The aim was to find the isotropic strain for which the width of the top valence band of CuI (zinc blende) equals 1.64 eV to within 0.02 eV. To this end, LDA calculations were run with the unnamed plane-wave code. The accessible settings are restricted to -2, -1.5, -1, -0.5, 0, +0.5, +1.5, +2, +2.5 and +3 %, and no runs are possible at any other value.

The search was started at 0 %. The result was 1.92 eV. With the value above the target and only one run available, a second point was required. At −1.5 %, 2.12 eV was obtained. According to a straight line through the last two runs, the target lies at about +2.10 %. The closest setting available, +2 %, gave 1.69 eV. A linear estimate from the two most recent runs gives about +2.41 %. Since +2.5 % is the nearest available setting, it was used. The result was 1.63 eV. This lies within the tolerance, and the search is ended.